In this part I wanted to find out at which pressure the lattice parameter c of KYSn2O6 (Amm2) reaches 5.7033 Å, within 0.0080 Å. To answer this I ran calculations with PBEsol in GPAW. Runs were possible only at 0, 2.5, 5 and 7.5 GPa, so I had to choose from these values.

For a starting point I chose 2.5 GPa. This gave 5.7188 Å.

The value so far was too high. Since pressure usually shortens the lattice parameters, I moved to 5 GPa, which gave 5.6810 Å. My search ended without a suitable setting. The target of 5.7033 Å falls between the results of 2.5 GPa and 5 GPa, and since these are neighbours, there is nothing in between to try. The closest result is 5.7188 Å, for 2.5 GPa. Interpolating linearly, I would expect the target at about 3.5 GPa.